# Adjusting the share of Cl replaced by Br to set the formation energy of Mg4AsCl5 (P-62m)

For Mg4AsCl5 (P-62m), the goal is a formation energy of -1.381 eV/atom within 0.010 eV/atom, and LDA calculations in Quantum ESPRESSO 7.5 are used to find the share of Cl replaced by Br that achieves it. Runs were possible at 0, 20, 60, 80 and 100 % and at no other settings, which limits the question to these points.

Starting at 0 %, the calculation returns -1.588 eV/atom. With the first run at a limit of the range and its value too low, the search could move in one direction only. It turned next to 20 %, and the result was -1.548 eV/atom.

The last step went the right way but not far enough, so the next run is at 80 %, further on. It gives -1.430 eV/atom. Since the last change was in the right direction but too small, we go further to 100 % and obtain -1.385 eV/atom. The value is therefore acceptable, and the search concludes after four runs in total.

All of these runs are collected in the following table in the order in which they were carried out.

```
share replaced (%)  formation energy (eV/atom)
0                                       -1.588
20                                      -1.548
80                                      -1.430
100                                     -1.385
```